**Finding the strain along [100] under uniaxial stress at which Si2GeO6 (C222) reaches a given volume per atom**

The question is this. At which strain along [100] under uniaxial stress does the volume per atom of Si2GeO6 (C222) reach 14.88 Å³, within 0.01 Å³? Calculations with MACE-MPA-0 in MACE will answer it. The choice of setting is limited. A run can be made at -1, -0.5, 0, +0.5 and +1 % only.

The first run, at 0 %, gives 14.83 Å³. The current value is too low. We recall that stretching a crystal usually gives it more volume. This points to +1 % as the next setting, and the calculation gives 14.88 Å³. This is within the tolerance. No further run is needed.